Matching of a target transverse speed of sound within a set of crystals of three elements

A transverse speed of sound of 3.5 km/s, within 0.1 km/s, is sought among 11 crystals of three elements. For this purpose, the candidates are calculated individually with UPET 0.3.1 at the PET-OMat-S level.

For each candidate, the mean nearest-neighbour distance has been obtained in earlier calculations. These values are collected in the table below.

| candidate | structure | mean nearest-neighbour distance (Å) |
|---|---|---|
| HfVO4 | Pc | 1.9364 |
| CoCuSi4 | R-3m | 2.3262 |
| ZnPdO2 | R-3m | 1.9690 |
| K2ReBr6 | Fm-3m | 2.8087 |
| ZrHf3N4 | Cmmm | 2.2568 |
| Ni2AgTe4 | spinel | 2.6290 |
| TiTaW2 | P4mm | 2.7607 |
| HfNiSi4 | R-3m | 2.3938 |
| BeCd2Se3 | Cc | 2.3961 |
| Ti2IrSi2 | P4/mbm | 2.4726 |
| Cr3W2N5 | P-6m2 | 2.1031 |

Candidates were chosen with reference to earlier results for crystals of three elements, which show that a larger mean nearest-neighbour distance mostly goes with a lower transverse speed of sound.

The calculation for ZnPdO2, chosen as the first candidate, gives 2.7 km/s. As the value falls short of the target, a candidate with a smaller mean nearest-neighbour distance is chosen, namely HfVO4 (1.9364 Å), which yields 3.5 km/s. This is within the tolerance of the target, 3.5 km/s, and this crystal is therefore identified as the one sought. The search ended after two runs.